For Nb2O5 (Pmm2), we look for the biaxial strain in the (010) plane that gives an in-plane stress of -6.60 GPa, accepting a deviation of 0.70 GPa. The runs are done with UPET at the PET-OMat-S level. The runs can only be carried out at the following settings: -1.6, -0.8, +0.8 and +1.6 %.

The first run, at +0.8 %, gives 3.41 GPa.

Known from physics: more stretching needs more tensile stress. With the current value too high, the search moves to -0.8 % and obtains -3.35 GPa.

The last two runs, joined by a straight line, point to roughly -1.57 %. At -1.6 %, the nearest setting available, the result is -6.92 GPa.

With this, the target of -6.60 GPa is met within the tolerance, and the search stops.